### Looking for the right minimum direct gap among crystals that contain sulfur

Using PBE+D3(BJ) in ABINIT, we look for a crystal with a minimum direct gap of 0.76 eV, within 0.06 eV, among 9 crystals that contain sulfur. The candidates are calculated one by one. For the geometry, we used structures that had already been relaxed with PBEsol.

The following table gives the known mean atomic mass for each candidate.

| candidate | mean atomic mass (u) |
|---|---|
| ZnS (R3m) | 48.7 |
| ZnS (wurtzite) | 48.7 |
| MgCd5S6 (P3m1) | 64.9 |
| Cd4TeS3 (P-43m) | 84.2 |
| Mg3SeS2 (I-4m2) | 36.0 |
| Cd2HgS3 (P3m1) | 86.9 |
| Cd3SeS2 (I-4m2) | 80.1 |
| ZnS (P6_3mc) | 48.7 |
| ZnS (NiAs type) | 48.7 |

We pick candidates with one trend in mind. In earlier results for crystals that contain sulfur, a higher mean atomic mass mostly came with a smaller minimum direct gap.

Starting with ZnS (NiAs type), we get a minimum direct gap of 1.86 eV. Since we are above the target, we move to a higher mean atomic mass and try Cd3SeS2, with a mean atomic mass of 80.1 u. This gives 0.89 eV. Fitting a straight line through the last two results, the target lies near a mean atomic mass of 84.3 u. So we try Cd4TeS3, with a mean atomic mass of 84.2 u, and obtain 0.74 eV. That meets the target of 0.76 eV within the tolerance, so this is the crystal we wanted.